# Biaxial strain in the (0001) plane and the strain normal to the plane of MoN (P6_3mc)

At which biaxial strain in the (0001) plane does the strain normal to the plane of MoN (P6_3mc) reach −0.6 %, within 0.1 %? LDA calculations in VASP are used to find out. Runs are available only at -2, -1, +1 and +2 %.

We begin at +2 % and obtain −1.3 %.

The result so far is too low. Since a crystal that is stretched in a plane usually gets thinner across it, the next run uses +1 %, which gives −0.6 %. The value falls inside the tolerance, and the search ends here.